One candidate at a time, LDA calculations in VASP give the minimum direct gap of 9 crystals of space group I-4, with the aim of reaching 0.527 eV within 0.100 eV.

For each candidate, the formation energy is already known from earlier calculations and is given below.

\begin{tabular}{lr}
\hline
candidate & formation energy (eV/atom) \\
\hline
YInAg2S4 & -0.85 \\
ZnAlGaS4 & -0.97 \\
SrHfTiPbO6 & -3.25 \\
Ga4Sb2AsP & -0.22 \\
BeSO4 & -2.23 \\
Hg2GeSe4 & -0.23 \\
ZrSi5N8 & -1.32 \\
HfHg2Se4 & -0.49 \\
YTi2NbO8 & -3.46 \\
\hline
\end{tabular}

Since earlier results for crystals of space group I-4 show that those with a higher formation energy mostly have a smaller minimum direct gap, the formation energy of each candidate offered a guide to where its minimum direct gap would lie. For the first candidate, SrHfTiPbO6, the calculated minimum direct gap is 2.621 eV. This is above the target, and BeSO4 is chosen next for its higher formation energy of −2.23 eV/atom. It yields 7.313 eV. Against the rule of thumb, BeSO4 took the result further from the target. The formation energy is therefore not all that matters, and the search proceeds. With the value too high, a candidate with a higher formation energy follows. Ga4Sb2AsP, whose formation energy is −0.22 eV/atom, gives 0.565 eV. This is the crystal sought, since its result meets the target of 0.527 eV.